### Tuning the minimum direct gap of ZrTiPb2O6 (P4mm) by adjusting the strain along [100] under uniaxial stress

The target is a minimum direct gap of 2.20 eV for ZrTiPb2O6 (P4mm), to within 0.02 eV. Runs with PBE in VASP 6.6.1 at different values of the strain along [100] under uniaxial stress are used to locate it. Only the settings -1, 0, +1 and +2 % were available for the runs.

The first run, at 0 %, gives 2.43 eV.
The value is above the target. Since one run alone does not indicate the direction, we try +2 %, which gives 2.21 eV.
The result is close enough to the target of 2.20 eV, and the search stops after two runs.